### Matching a required formation energy within crystals that contain magnesium

We search 10 crystals that contain magnesium for a formation energy of -0.661 eV/atom within 0.050 eV/atom, running PBEsol in Quantum ESPRESSO on one candidate after another.

The table below lists the mean nearest-neighbour distance of each candidate from earlier calculations.

```
candidate,structure,mean nearest-neighbour distance (Å)
MgZn3O4,Pm,1.9681
Mg4Hg2Te4SeS,C2,2.6548
YMgRu,Cmcm,2.7547
MgSnCS,R3m,2.2120
BaYMg4,P-6m2,3.2259
Mg3BN3,P4/mmm,1.7561
MgRh2O4,spinel,2.0186
MgPbAs2,P3m1,2.6231
MgZnPbSe3,P3m1,2.5791
MgGa5,P-6m2,2.8183
```

The choice draws on earlier results for crystals that contain magnesium: where the mean nearest-neighbour distance is larger, the formation energy is mostly higher as well. Starting with MgRh2O4, we obtain -1.315 eV/atom. To raise the value, we pick a crystal with a larger mean nearest-neighbour distance, MgZnPbSe3 at 2.5791 Å. It gives -0.668 eV/atom. This crystal meets the target of -0.661 eV/atom, so the search ends after two runs.